# Exercise: setting the minimum direct gap of TiSnPb2O6 (Pmm2) by changing the biaxial strain in the (001) plane

Using PBE in VASP, we search for the biaxial strain in the (001) plane at which the minimum direct gap of TiSnPb2O6 (Pmm2) equals 1.881 eV within 0.010 eV. The settings you can choose from are -1.6, -0.8, 0, +0.8 and +1.6 %, and nothing in between can be run.

We start at 0 % and get 1.910 eV. This value is above the target. With only one point, the direction is not yet clear, so we try -1.6 % next and get 2.021 eV. That moved away from the target. We therefore turn around and try +0.8 %, which gives 1.841 eV. No setting reaches the target. The neighbouring settings 0 % and +0.8 % give results on either side of 1.881 eV, but neither is within the tolerance. The closest is 0 %, with 1.910 eV. A straight line between the two results reaches 1.881 eV at about +0.34 %.